**Finding a target band gap among crystals that contain magnesium**

Among 11 crystals that contain magnesium, we look for one whose band gap equals 5.3 eV, within 0.2 eV, calculating one candidate after another with HSE06 in VASP. The crystal structures come from a prior relaxation with PBEsol.

The table below lists the known mean atomic mass for every candidate.

| candidate | structure | mean atomic mass (u) |
|---|---|---|
| MgZnAl4Se8 | F-43m | 59 |
| CaMgZn4As4 | P2/m | 63 |
| Mg5Cd3S8 | Cmm2 | 45 |
| Mg4TiSiO8 | P3m1 | 22 |
| SrMgHfTiO6 | F-43m | 43 |
| Mg2Zn2Te3S | Pmm2 | 74 |
| Mg5HgTe4Se2 | P3m1 | 83 |
| Mg2SiGeSe6 | R3 | 62 |
| Rb2MgC2O6 | R-3m | 29 |
| MgZnS2 | P3m1 | 38 |
| MgHg2SeS2 | I-4m2 | 95 |

For crystals that contain magnesium, earlier results indicate that the mean atomic mass and the band gap mostly move in opposite directions. The search therefore picks candidates by their mean atomic mass.

1. The search begins with Mg4TiSiO8. Its band gap comes out at 6.3 eV.
2. Since the value is too high, the next choice is MgZnS2, with a higher mean atomic mass of 38 u. The calculation returns 3.7 eV.
3. Joining the last two results by a straight line gives a mean atomic mass of roughly 28 u. We take Rb2MgC2O6 (29 u), the nearest candidate left, and obtain 6.2 eV.

This concludes the search with no crystal found. The data collected so far, together with the rule that steers the search, require mean atomic mass between 29 u and 38 u for a crystal at 5.3 eV. None of the remaining candidates meets this condition. The closest case is that of Rb2MgC2O6, at 6.2 eV, and the search stops after three runs.